For Na2O (antifluorite), the goal is a volume per atom of 14.080 Å³ within 0.010 Å³, and the strain along [001] under uniaxial stress that gives it is sought through PET-OMAD-S calculations in UPET 0.3.1. The available settings were limited to -3, -2, -1 and 0 %.

A first run is made at 0 % and gives 14.173 Å³. The value so far is too high. Since stretching a crystal usually gives it more volume, the next setting is -2 %, which gives 13.977 Å³. According to a straight line through the two latest runs, the target should be met near -0.9 %. The nearest setting, -1 %, gives 14.076 Å³. This is within the tolerance, and the search ends after three runs.